Pressure as a means to set the lattice parameter b of BaTi2PbO6 (Amm2)

At which pressure does the lattice parameter b of BaTi2PbO6 (Amm2) come to 5.4255 Å, within 0.0100 Å? This is answered with PBEsol in VASP. The calculations cover only the settings 0, 5, 10 and 20 GPa.

A first run is made at 0 GPa. The result is 5.6201 Å.

So far the value is too high. It is known that pressure usually shortens the lattice parameters. The search therefore moves to 10 GPa, which gives 5.4989 Å.

A straight line through the last two points crosses the target at about 16.1 GPa. The run at 20 GPa, the nearest setting, gives 5.4207 Å.

This is within the tolerance. The search ends here.